Finding the biaxial strain in the (001) plane that gives Al4Ni3Ag (Cmmm) the in-plane stress we want

Which biaxial strain in the (001) plane gives Al4Ni3Ag (Cmmm) an in-plane stress of -0.779 GPa, to within 0.100 GPa? We find out by calculating with CHGNet 0.3.0 in the chgnet package. The settings we can actually compute are -1.5, -0.75, +0.75 and +1.5 %, and that is the full list.

Running first at +1.5 %, we get 1.827 GPa.

Right now we are too high. Here the physics helps: more stretching needs more tensile stress. That points us to +0.75 %, which gives 0.733 GPa.

If we draw a straight line through the last two points, it reaches the target near -0.29 %. We run the closest available setting, -0.75 %, and get -0.806 GPa.

Close enough: the result sits within the tolerance, so the search ends here.